### Screening crystals with the zinc-blende structure by width of the top valence band

Target: a width of the top valence band of 2.92 eV, within 0.10 eV. The candidates are 9 crystals with the zinc-blende structure. Their width of the top valence band is calculated one by one with PBEsol in the unnamed plane-wave code.

The volume per atom of every candidate is known from earlier calculations. It is listed below.

\begin{tabular}{lr}
\hline
candidate & volume per atom (Å³) \\
\hline
InP & 25.39 \\
BN & 5.86 \\
ZnTe & 27.90 \\
KI & 60.48 \\
CdTe & 34.16 \\
MgTe & 33.38 \\
RbBr & 55.74 \\
CdSe & 28.12 \\
PbS & 35.01 \\
\hline
\end{tabular}

The candidates are crystals with the zinc-blende structure. For such crystals with the zinc-blende structure, earlier results link a larger volume per atom with a smaller width of the top valence band in most cases. The choice relies on this link.

The opening candidate is KI, with a result of 0.07 eV. The result is too low. Next comes PbS, with a smaller volume per atom of 35.01 Å³. Its value is 2.03 eV. The last two results suggest, on a straight line, a volume per atom of about 23.44 Å³. The nearest candidate still open is InP (25.39 Å³). Its result is 2.92 eV. This crystal is the one sought. The search ends.